**Identification of a crystal with a specified maximum zone-centre phonon frequency without LO shift among crystals of three elements**

Among 11 crystals of three elements, a crystal with a maximum zone-centre phonon frequency without LO shift of 285.4 cm⁻¹ ± 20.0 cm⁻¹ is sought. Candidates are calculated one after another using Quantum ESPRESSO 7.5 at the LDA level. The following values of mean nearest-neighbour distance were taken from earlier calculations on the candidates.

```
candidate,structure,mean nearest-neighbour distance (Å)
ZrHfN2,P-6m2,2.2432
LaAlO3,R-3c,2.0035
Ba2PCl,R-3m,3.1585
YInN2,P3m1,2.1639
LiCu2Si,Heusler,2.4261
GaBP2,P-4m2,2.0875
CsICl2,R-3m,2.7630
TaAlRu2,Heusler,2.6336
YInCu2,Heusler,2.7934
Zn4Te3Se,P-43m,2.5049
Ca2PCl,R-3m,2.8079
```

For crystals of three elements, earlier results indicate that the maximum zone-centre phonon frequency without LO shift is mostly lower where the mean nearest-neighbour distance is larger. The candidates are chosen on this basis.

The search begins with TaAlRu2, giving 309.5 cm⁻¹. Since the value was above the target, CsICl2 was tried next, with a larger mean nearest-neighbour distance of 2.7630 Å. The result was 272.3 cm⁻¹. The target of 285.4 cm⁻¹ is thereby met within the tolerance, and this crystal is identified as the one sought.